At which strain along [100] under uniaxial stress does Ba3ZrTi2O9 (Amm2) reach a minimum direct gap of 2.86 eV, within 0.02 eV? This is answered with PBE calculations in VASP 6.6.1. Only the settings -3, -2, -1 and 0 % are available for calculation.

At -1 %, the first run yields 2.74 eV. This value is too low. One run does not show which way to move, so a second run is made at -3 %. It gives 2.98 eV. A linear estimate gives about -2.0 %. The nearest setting that can be used is -2 %. It gives 2.85 eV. The target is met within the tolerance. The search ends with this run.